The task: among 8 crystals that contain cadmium, find one with a minimum direct gap of 4.2 eV, within 0.1 eV. Each candidate takes an HSE06 calculation in VASP, run one after another. The crystal structures were relaxed beforehand with another method, PBEsol.

Each candidate's mean atomic mass is already available:

| candidate | mean atomic mass (u) |
|---|---|
| MgCdTe2 (I-42d) | 98 |
| Cd2AsI (R3m) | 107 |
| Rb2CdPbI6 (P4/mmm) | 125 |
| Cd5Te2Se2S (R3m) | 101 |
| CaCdC2O6 (R-3) | 27 |
| MgCd2Se2S (Cmc2_1) | 73 |
| Ta2CdO6 (P4_2/mnm) | 63 |
| CdSnSe2 (R3m) | 97 |

In earlier results for crystals that contain cadmium, the minimum direct gap mostly falls as the mean atomic mass rises, so a higher mean atomic mass points to a smaller minimum direct gap. This guides our choice.

First comes MgCd2Se2S: 2.5 eV.

Too low. We pick a crystal with a lower mean atomic mass, Ta2CdO6 (63 u), and get 4.2 eV.

This is the crystal we were looking for.